This entry tracks a search over biaxial strain in the (001) plane for SnO2 (rutile). The target is a minimum direct gap of 1.00 eV within 0.01 eV, and each run uses revTPSS in VASP. We can run at -1.6, -0.8, 0, +0.8 and +1.6 %, with nothing in between.

A first run is made at +0.8 % and gives 0.94 eV. Below target so far. To find out which way to go, the next run is at -0.8 % and gives 1.07 eV.

From the last two runs, a linear estimate gives roughly +0.06 %. The closest setting that can be run is 0 %, and it yields 1.00 eV. That is within tolerance, so the search stops here.

Runs so far, in chronological order:

| strain (%) | minimum direct gap (eV) |
|---|---|
| 0.8 | 0.94 |
| -0.8 | 1.07 |
| 0 | 1.00 |